The question is which of 9 crystals that contain caesium reaches a formation energy of -1.2808 eV/atom, within 0.0500 eV/atom. Candidates are calculated one after another using PBE in the unnamed plane-wave code.

Known volume per atom of the candidates, taken from earlier calculations:

```
candidate           volume per atom (Å³)
Cs2AlCuBr6 (Fm-3m)                30.401
Cs2InCuI6 (Fm-3m)                 40.912
Cs2AlCuI6 (Fm-3m)                 38.233
Cs2Rb2BrCl3 (P4mm)                35.920
CsCuAuI3 (Ama2)                   39.302
Cs2SnI3BrCl2 (Cm)                 43.301
Cs4PtRuF12 (P-3m1)                20.308
Cs2GaCuI6 (Fm-3m)                 38.792
CsYCr2O6 (P4/mmm)                 11.732
```

Earlier results for crystals that contain caesium show that those with a larger volume per atom mostly have a higher formation energy. This guides the choice.

CsYCr2O6 is calculated first and gives -2.0746 eV/atom. To raise the result, the next crystal has a larger volume per atom: Cs2AlCuBr6, at 30.401 Å³. Its calculation gives -1.2545 eV/atom. The search ends here, with this crystal as the answer.